The task is to find a minimum direct gap of 0.68 eV, within 0.05 eV, among 11 crystals that contain germanium. Candidates are calculated one at a time using LDA in GPAW 26.7.0. All crystals entered the calculations in structures previously relaxed with rVV10.

The mean atomic masses of the candidates, known in advance, are:

<table>
<tr><th>candidate</th><th>mean atomic mass (u)</th></tr>
<tr><td>GeBi4Te7 (P-3m1)</td><td>150</td></tr>
<tr><td>Y2Ge2O5 (P-3m1)</td><td>45</td></tr>
<tr><td>InGeBi3Te7 (P3m1)</td><td>142</td></tr>
<tr><td>InGe2SbTe5 (P3m1)</td><td>113</td></tr>
<tr><td>Ge4NClF4 (Cm)</td><td>42</td></tr>
<tr><td>Ge4Te2SeS (Pm)</td><td>82</td></tr>
<tr><td>Sc3GeSbS7 (P3m1)</td><td>46</td></tr>
<tr><td>GeSnBi4Te8 (C2/m)</td><td>146</td></tr>
<tr><td>Sc4GeTe7 (P-3m1)</td><td>95</td></tr>
<tr><td>Ge4TeSeS2 (Pm)</td><td>70</td></tr>
<tr><td>GeSn3O4 (Cm)</td><td>62</td></tr>
</table>

Among crystals that contain germanium, a higher mean atomic mass has mostly gone with a smaller minimum direct gap in earlier results, and the search uses this as a guide.

1. The first result, for InGeBi3Te7, is 0.47 eV.
2. To raise the value, the next candidate has a lower mean atomic mass. This is InGe2SbTe5 at 113 u, giving 0.56 eV.
3. Linear estimate from the last two results: a mean atomic mass of about 74 u. The nearest remaining candidate, Ge4TeSeS2 at 70 u, gives 0.72 eV.

This crystal falls within the tolerance and is therefore the match. The search took three runs.